**Finding the strain along [110] under uniaxial stress at which AlAs (zinc blende) reaches a target transverse strain**

The aim is the strain along [110] under uniaxial stress at which AlAs (zinc blende) has a transverse strain of -0.658 %, to within 0.100 %. Calculations use CHGNet 0.3.0 in the chgnet package. The choice is limited to -3, -1.5, +1.5 and +3 %, since calculations are possible at these settings and at no others.

At +3 %, the first calculation gives -1.438 %. It is known that a crystal that is stretched in one direction usually shrinks across it. Because the current value is too low, the next run used -1.5 % and obtained 0.667 %. A linear estimate puts the target at roughly +1.3 %, so the next run is at +1.5 %, the closest setting. It gives -0.722 %. The target is met at +1.5 %, with -0.722 %. That took three runs.